## Finding the biaxial strain in the plane normal to [001] that gives Zr (hcp) a set pressure

At which biaxial strain in the plane normal to [001] would the pressure of Zr (hcp) come to -3.1 GPa, within 0.3 GPa? We answered this with PBE runs in the unnamed code. The search was limited to the settings for which runs were possible, namely -3.31, -0.4, +0.29, +0.56, +1.74, +1.95 and +3.09 %.

The search began at -3.31 %, with a result of 3.2 GPa. The value was too high. Since stretching a crystal lowers the pressure in it, the next run used +0.56 %, which gave -0.6 GPa. From a straight line through the last two points, the target lay at about +3.11 %. The run at +3.09 %, the nearest setting, gave -3.0 GPa. It was within the tolerance, so the search stopped there.